**Status of the search among crystals that contain magnesium for a wanted density**

My aim is a crystal among 9 crystals that contain magnesium with a density of 5.640 g/cm³, give or take 0.100 g/cm³. I run PET-OMat-S calculations in UPET for one candidate after another. The candidates are listed below with their known values of mean atomic mass.

```
candidate    structure  mean atomic mass (u)
MgCr4CoO8        F-43m                 29.94
Mg2VInO6            Cc                 31.04
Mg4GaNi5          P4/m                 46.04
Mg3PCl3          Pm-3m                 30.03
Mg5TeS4          I-4m2                 37.74
Ca3Mg3N4          P2/m                 24.92
Mg2CdN2          P-3m1                 37.81
MgSc2C2          P-6m2                 27.65
MgZnCdPbTe4         Cm                114.96
```

Among crystals that contain magnesium, earlier results show that a higher mean atomic mass mostly goes with a higher density. I let this guide which candidate to try.

1. Starting with Mg2VInO6, I get 4.150 g/cm³ for the density.
2. The value is too low. So the next pick is Mg4GaNi5, whose mean atomic mass is higher, at 46.04 u. It gives 5.593 g/cm³.

That result, 5.593 g/cm³ for Mg4GaNi5, is close enough to 5.640 g/cm³, and the search ends here after two runs.